# Search over biaxial strain in the (001) plane for the in-plane stress of Mg4ZnCdO6 (Pm)

Calculations with PBEsol in the unnamed code determine the biaxial strain in the (001) plane at which the in-plane stress of Mg4ZnCdO6 (Pm) comes to 1.576 GPa, within 0.300 GPa. The available settings are limited to -1, -0.5, +0.5 and +1 %.

At -0.5 %, the first result is -1.702 GPa. So far the value was too low. The next setting, +1 %, lies on the side indicated by the fact that more stretching needs more tensile stress. Its result was 3.216 GPa.

A straight line through the last two runs reaches the target at about +0.50 %. The nearest available setting, +0.5 %, gives 1.638 GPa. This lies within the tolerance of the target, so the search ends.